**Locating a wanted volume per atom among crystals of space group P2_1/c**

We look for the crystal among 9 crystals of space group P2_1/c whose volume per atom is 12.03 Å³, within 0.10 Å³, and calculate the volume per atom of one candidate at a time with MACE-MPA-0+D3(BJ) in MACE.

The following table gives the known mean atomic mass of all candidates.

\begin{tabular}{lr}
\hline
candidate & mean atomic mass (u) \\
\hline
As2S3 & 49.2 \\
Y2ZrZnO6 & 43.0 \\
Y2ZrCdO6 & 47.7 \\
ZrO2 & 41.1 \\
Y2ZrHgO6 & 56.6 \\
AlH3O3 & 11.1 \\
NaHSO4 & 17.2 \\
La2CdSnO6 & 60.5 \\
NaTeHO4 & 30.8 \\
\hline
\end{tabular}

The choice follows a trend from earlier results for crystals of space group P2_1/c: those with a higher mean atomic mass mostly have a larger volume per atom. We begin with Y2ZrHgO6 and obtain 14.70 Å³. Since the value is too high, the search moves to Y2ZrZnO6, whose mean atomic mass is lower at 43.0 u. Its result is 12.52 Å³. From the last two results, a linear estimate places the target at a mean atomic mass of about 39.9 u. We choose ZrO2, whose mean atomic mass of 41.1 u is nearest, and obtain 12.08 Å³. This matches the target of 12.03 Å³, and the search stops after three runs.